Among 13 films that contain germanium, the aim is one with an ionisation energy of 4.990 eV, within 0.100 eV. Candidates are calculated one after another with PBEsol in VASP. Previous calculations provide the mean nearest-neighbour distance for all candidates, as follows:

```
candidate,crystal structure,film,mean nearest-neighbour distance (Å)
TiGeO4(001),P-42_1m,5.9 Å,1.791
MgGeN2(11-20),R3m,8.0 Å,1.856
GeSnO4(001),I4_1/a,8.0 Å,1.839
MgGeO3(11-20),R-3,5.0 Å,1.863
Si2GeSnC2(11-20),P3m1,5.2 Å,1.969
Si2Ge2SbN3O2(100),–,"10 Å, Sb at the surface",1.812
MgGeAs2(110),I-42d,4.2 Å,2.395
Ge4SnTe4S(11-20),R3m,4.2 Å,2.667
GeO2(0001),P3_221,7.6 Å,1.758
Ge3N4(0001),P6_3/m,6.2 Å,1.782
GeTe(11-20),R3m,6.2 Å,2.672
Ge4SnTe2S3(11-20),R3m,4.0 Å,2.514
Ge2BiSbTe5(010),Cm,6.1 Å,2.760
```

For films that contain germanium, earlier results show a lower ionisation energy mostly in those with a larger mean nearest-neighbour distance. The search follows this.

1. The first candidate is Si2GeSnC2(11-20), with an ionisation energy of 4.568 eV.
2. Since the value is too low, the next choice is MgGeN2(11-20), whose mean nearest-neighbour distance is smaller at 1.856 Å. The result is 4.979 eV.

That meets the target of 4.990 eV, and the search stops after two runs.